We screened 14 crystals that contain boron for a net spin moment per atom of 0.67 μB, within 0.04 μB, by calculating one candidate at a time with r2SCAN in VASP. Earlier calculations had provided the mean nearest-neighbour distance for every candidate, as summarised in the following table.

| candidate | mean nearest-neighbour distance (Å) |
|---|---|
| FeNiB (Fmmm) | 2.130 |
| Th2FeReB8 (Amm2) | 2.019 |
| Co2B (I4/mcm) | 2.117 |
| MnW3B8 (Pm) | 1.909 |
| CrBO3 (R-3c) | 1.503 |
| Fe3B (Pnma) | 2.102 |
| HoB2 (P6/mmm) | 2.157 |
| FeCoNi2B2 (Fmm2) | 2.116 |
| NdB6 (Pm-3m) | 1.867 |
| FeB (Cmcm) | 1.963 |
| CeB6 (Pm-3m) | 1.837 |
| CrB2 (P6/mmm) | 1.917 |
| Fe2MoB4 (Immm) | 1.950 |
| CoNiB (Fmmm) | 2.113 |

The selection relied on a trend observed earlier for crystals that contain boron: where the mean nearest-neighbour distance was larger, the net spin moment per atom was mostly larger as well.

For CeB6, calculated first, the net spin moment per atom came out as 0.15 μB. Since the value fell short of the target, the next candidate was chosen with a larger mean nearest-neighbour distance. The calculation for Fe3B (2.102 Å) yielded 1.79 μB. A straight line through the last two results placed the target at a mean nearest-neighbour distance of about 1.921 Å. Of the remaining candidates, CrB2 came closest, with 1.917 Å, and gave 0.68 μB. The search among crystals ended here, as this candidate matched the target within the tolerance.